The task is to find the pressure that gives ZrMo3N4 (P-3m1) a change in volume per atom of −1.635 %, to within 0.100 %. The change in volume per atom is calculated with PBEsol in the unnamed code. Only the settings 3, 6, 9 and 12 GPa can be computed.

At 3 GPa, the calculation yields −0.859 %. With the first run at the edge of the range and its value too high, one side of the range is closed. The next run is at 9 GPa. Its value is −2.499 %.

A linear estimate from the last two runs puts the target near 5.8 GPa. We run at 6 GPa, the closest available setting, and obtain −1.698 %. The result falls within the tolerance around the target. The search is complete after three runs.